The study searches 11 crystals that contain manganese for one with a formation energy of -0.412 eV/atom, within 0.090 eV/atom. We compute the formation energy for one candidate after another, using r2SCAN in VASP.

The following table collects the mean nearest-neighbour distance of the candidates, taken from earlier calculations.

```
candidate    structure  mean nearest-neighbour distance (Å)
Mn2CoPt         P4/mmm                                2.549
TiMnO3             R3c                                1.916
MnPtBi        P4_2/mmc                                2.792
Mn3Fe       Cu3Au type                                2.443
MnHgTe2             Cm                                2.760
Mn3TeO6            R-3                                1.983
MnHO2             Cmcm                                1.582
MnNi3           I4/mmm                                2.505
Mn5FeSi2          Amm2                                2.522
MnAu         CsCl type                                2.780
MnTl4SnF12        R-3m                                2.141
```

Among crystals that contain manganese, a larger mean nearest-neighbour distance mostly goes with a higher formation energy, according to earlier results. The search uses this to pick the next candidate.

The search starts with MnTl4SnF12 and yields -2.448 eV/atom. The result falls short of the target. We therefore pick MnPtBi, whose mean nearest-neighbour distance is larger at 2.792 Å, and obtain -0.257 eV/atom. A linear estimate from the last two results suggests a mean nearest-neighbour distance of about 2.746 Å. Among those left, MnHgTe2 is closest with 2.760 Å. Its result is -0.390 eV/atom. That matches the target of -0.412 eV/atom, and the search stops after three runs.